Which of 11 crystals that contain iridium has a Fermi velocity of 2.218 ×10⁵ m/s, within 0.200 ×10⁵ m/s? The Fermi velocity is calculated for one candidate at a time, with LDA in SIESTA. All structures come from an earlier relaxation with PBE.

The table below gives the mean atomic mass of each candidate, which is already known.

| candidate | structure | mean atomic mass (u) |
|---|---|---|
| Co2AgIr | P3m1 | 104.49 |
| Ir2P | antifluorite | 138.47 |
| Ni2CuIr | Pmmm | 93.29 |
| MnAuIr2 | Pmm2 | 159.09 |
| CuIr | Cmmm | 127.88 |
| IrSn | NiAs type | 155.47 |
| NiCuIr | P3m1 | 104.82 |
| NiCuIrRu | Pmm2 | 103.88 |
| NiIrRu2 | P3m1 | 113.26 |
| Fe2PdIr | P4/mmm | 102.58 |
| Ni3Ir | R-3m | 92.07 |

Earlier results for crystals that contain iridium show a trend. Those with a higher mean atomic mass mostly have a higher Fermi velocity. We use this to guide the choice.

1. We start with Ir2P, which gives 9.395 ×10⁵ m/s.
2. The value exceeds the target. Ni3Ir, whose mean atomic mass is lower at 92.07 u, is calculated next. It gives 2.216 ×10⁵ m/s.

This matches the target of 2.218 ×10⁵ m/s. The search stops with this crystal.